## Screening crystals that contain indium by band gap

Among 12 crystals that contain indium, we look for one with a band gap of 0.76 eV, within 0.09 eV. The band gap is calculated for one candidate at a time with r2SCAN in VASP 6.6.1. Before these calculations, each structure was relaxed with another method, PBE. The mean atomic mass of every candidate is already known and is listed in the table below.

```
candidate,structure,mean atomic mass (u)
InPd2Sb,Pmma,112.4
In2AsP,R3m,83.9
In4AuSb5,R3m,126.5
In3Au3Sb2,Pmm2,147.4
GaInO3,R3c,46.5
Ga3In2P5,Cm,59.4
InAuSe,Cmme,130.3
YGa2InO6,R3,43.9
InAlSb2,P-4m2,96.3
AlInCdO4,R3m,45.5
Al4InAs2P3,R3m,46.6
YIn2N3,Immm,60.1
```

Among crystals that contain indium, a higher mean atomic mass has mostly gone together with a smaller band gap in earlier results, and the search makes use of this.

The calculation for InAuSe, the first candidate, gives 0.00 eV. Too low, so we move to a lower mean atomic mass. The choice is InAlSb2, whose mean atomic mass is 96.3 u, and its result is 0.72 eV. This result is within the tolerance, and so this crystal is the answer to the search.